**Screening crystals of space group P4/mmm for a specified maximum zone-centre phonon frequency without LO shift**

The maximum zone-centre phonon frequency without LO shift of 13 crystals of space group P4/mmm is calculated one candidate at a time, with vdW-DF-C09 in SIESTA, until one reaches 550.9 cm⁻¹ within 20.0 cm⁻¹. Earlier calculations give the mean nearest-neighbour distance for each candidate, as follows.

```
candidate  mean nearest-neighbour distance (Å)
ZrHfB2                                    2.42
InNiAu2                                   2.85
HgSnS2                                    2.80
BaPd2Sb2                                  2.89
BaPd2Bi2                                  2.96
RbTlH2                                    2.96
TaAlRu2                                   2.66
YH2F                                      2.13
PtRu                                      2.71
InCuAu2                                   2.85
Ca2SO                                     2.64
PdPt                                      2.75
Ni2CN                                     2.01
```

Earlier results for crystals of space group P4/mmm show that a larger mean nearest-neighbour distance mostly goes with a lower maximum zone-centre phonon frequency without LO shift. This guides the choice of candidates. The first candidate is TaAlRu2, with a maximum zone-centre phonon frequency without LO shift of 366.4 cm⁻¹. The result lies below the target, so ZrHfB2 is tried next, as its mean nearest-neighbour distance is smaller (2.42 Å). It gives 555.4 cm⁻¹. That is close enough to the target, and this crystal is the one looked for.